The band gap of SiSn3O8 (Cmmm) should come to 3.145 eV, within 0.030 eV. The question is which biaxial strain in the (100) plane achieves this. Runs with GLLB-SC in GPAW are used to find out. The crystal structures were relaxed beforehand with PBE. The search is limited to 0, +1, +2 and +3 %. Runs cannot be made at any other setting.

First run: at +1 %, the value is 2.922 eV.

The result lies below the target. A second setting is needed to see the trend. At +2 %, the value is 2.718 eV.

The last two runs suggest, on a straight line, a setting of about −0.1 %. The nearest available one is 0 %. At 0 %, the value is 3.126 eV.

The target is met. The search ends here, after three runs.